# Matching a chosen volume per atom within a set of crystals of space group Pm

The question here is which of 12 crystals of space group Pm has a volume per atom of 23.213 Å³, within 0.700 Å³. We calculate the volume per atom one candidate at a time, with rVV10 in the unnamed code. The following table gives the mean atomic mass of each candidate, known before the search starts.

```json
[
  {"candidate": "WMoTe4", "mean atomic mass (u)": 131.70},
  {"candidate": "CrMoO6", "mean atomic mass (u)": 30.49},
  {"candidate": "GeSnSeS", "mean atomic mass (u)": 75.59},
  {"candidate": "Ge2SnPbSe4", "mean atomic mass (u)": 98.38},
  {"candidate": "GeSnTeSe", "mean atomic mass (u)": 99.48},
  {"candidate": "Ge2SeS", "mean atomic mass (u)": 64.07},
  {"candidate": "Ta2NbCN2", "mean atomic mass (u)": 82.47},
  {"candidate": "ZrPtP2Br2", "mean atomic mass (u)": 84.68},
  {"candidate": "Ge2Sn2Se3S", "mean atomic mass (u)": 81.46},
  {"candidate": "Cd6Sn2Te3Se5", "mean atomic mass (u)": 105.60},
  {"candidate": "Bi4Te2Se3S", "mean atomic mass (u)": 136.01},
  {"candidate": "Hg3SnTe2Se2", "mean atomic mass (u)": 141.70}
]
```

Among crystals of space group Pm, a higher mean atomic mass has mostly gone with a larger volume per atom in earlier results, and the search uses this to choose candidates.

1. We start with Ge2SnPbSe4, which gives 27.276 Å³.
2. We need to come down, so we try GeSnSeS, whose mean atomic mass of 75.59 u is lower. The calculation gives 25.593 Å³.
3. A straight line through the last two results puts the target at a mean atomic mass of about 43.36 u. Of the candidates left, CrMoO6 comes nearest with 30.49 u, and it gives 12.414 Å³.
4. The last two results, joined by a straight line, point to a mean atomic mass near 67.45 u. Running Ge2SeS, whose mean atomic mass of 64.07 u is the nearest among those left, gives 23.410 Å³.

That matches 23.213 Å³ within the tolerance, so this crystal is the one, found after four runs.